Here the biaxial strain in the (100) plane is varied until the band gap of Mo4Te3S5 (Cm) lies within 0.008 eV of 0.891 eV. Every run uses HSE06@PBE and the program GPAW 26.7.0. All geometries were taken from earlier relaxations with PBE+D3(BJ). Runs are available at -1.5, -1, -0.5 and 0 % only, so the answer must be sought among these settings.

The opening run is made at -1.5 %, and it returns 0.815 eV. With the first run made at a limit of the range and its value too low, settings on only one side are left for consideration. -1 % is selected next. The result is 0.891 eV. That result is close enough to the target of 0.891 eV, and the search ends after two runs.